Progress on screening crystals that contain cadmium by band gap

Among 11 crystals that contain cadmium, we are looking for a band gap of 0.33 eV, within 0.07 eV, calculating one candidate after another with rSCAN in VASP 6.6.1. The crystal structures were relaxed beforehand with r2SCAN.

The mean atomic mass is already known for every candidate and is listed below.

```
candidate            mean atomic mass (u)
ZnCd2Te3 (Pm)                         112
Hf4ZnCdO10 (Amm2)                      66
MgZnCd3Te4Se (C222)                   102
SrCd2As2 (P-3m1)                       92
MgCd5SeS5 (P31m)                       69
Hf5Cd (P-62m)                         167
Mg2ZnCdSe4 (P3m1)                      68
CdPbTeSe (R3m)                        132
CdPb2Te3 (P-3m1)                      152
Cd3BiAs2N (P-6m2)                     101
CdPbSeS (P4/mmm)                      108
```

For crystals that contain cadmium, past results suggest that a smaller band gap usually comes with a higher mean atomic mass. We pick candidates with that in mind.

1. Starting with ZnCd2Te3, we get a band gap of 1.20 eV.
2. To bring the value down to the target, we chose a crystal with a higher mean atomic mass, namely CdPb2Te3 at 152 u. The result is 0.33 eV.

So this is the crystal we were looking for, and the search ends after two runs.